To identify which of 15 crystals of space group Fm-3m has an elastic constant C11 of 62 GPa within 10 GPa, we calculate the candidates one at a time with EAM in LAMMPS 22 Jul 2025. Earlier calculations provide the mean nearest-neighbour distance for every candidate, as the following table shows.

| candidate | mean nearest-neighbour distance (Å) |
|---|---|
| Al7Pt | 2.811 |
| Pd7W | 2.782 |
| Mg7Ta | 3.139 |
| FeCo6Pt | 2.526 |
| NiAu7 | 2.847 |
| Ni7Au | 2.543 |
| AgMo3 | 2.770 |
| FeNi7 | 2.494 |
| CoCu3 | 2.512 |
| CoNi6Pt | 2.506 |
| Mg7Zr | 3.140 |
| CuPt7 | 2.736 |
| CuAu7 | 2.850 |
| FeAg3 | 2.749 |
| Cu7Au | 2.605 |

Among crystals of space group Fm-3m, a larger mean nearest-neighbour distance mostly goes with a lower elastic constant C11 in earlier results. We use this trend to choose the next candidate.

We start with Ni7Au, whose elastic constant C11 comes out at 222 GPa.

Since the result is too high, the next candidate has a larger mean nearest-neighbour distance. For CuAu7 (2.850 Å), we obtain 189 GPa.

To bring the value down, we select Mg7Zr, whose mean nearest-neighbour distance of 3.140 Å is larger, and obtain 67 GPa.

This crystal therefore matches the target of 62 GPa, and the search stops after three runs.